### The electron affinity of films with (010) faces and the search for a wanted value

Among 10 films with (010) faces, the task is to identify a crystal whose electron affinity equals 2.911 eV within 0.100 eV. Each candidate in turn is calculated with PBE+D3 in CP2K 2026.2. All structures entering these calculations had previously been relaxed with PBE.

The following table collects the band gap of every candidate, taken from earlier calculations.

```
candidate             crystal structure                     film  band gap (eV)
Li4SiGeS6(010)                       Cm                   11.8 Å          2.408
CuBiTeSe(010)                    Pmc2_1                    4.4 Å          0.803
BaSeS(010)                           Cc                    7.4 Å          0.960
Ge2SnN4(010)                     P2_1/m                    6.4 Å          0.555
Al5Ga5In5Sb6As9(010)                  –  10 Å, Sb at the surface          0.276
Al5Ga5In5As9P6(010)                   –   10 Å, P at the surface          0.820
GaInS3(010)                          Cm                    7.7 Å          1.873
SiCO4(010)                           Cc                    7.8 Å          5.592
Ag2O3(010)                         Fdd2                    6.5 Å          0.149
AlGaInAs3(010)                        –  10 Å, As at the surface          0.796
```

Earlier results suggest a useful rule for films with (010) faces: where the band gap is larger, the electron affinity is mostly smaller. The search followed this rule in choosing candidates.

For CuBiTeSe(010), the first candidate, the electron affinity is 3.798 eV.

With the result too high, GaInS3(010) is chosen next for its larger band gap of 1.873 eV. It gives 4.432 eV.

The result for GaInS3(010) moved away from the target, contrary to the rule of thumb, which shows that the band gap is not the only factor. The search nevertheless continues. Since the result lies above the target, the next candidate should have a larger band gap. This is Li4SiGeS6(010), with 2.408 eV, and its calculation gives 3.641 eV.

The value exceeds the target, and the search therefore moves to a larger band gap. For SiCO4(010), with a band gap of 5.592 eV, the result is 2.946 eV.

The result agrees with the target of 2.911 eV within the tolerance, and the search among the crystals ends here.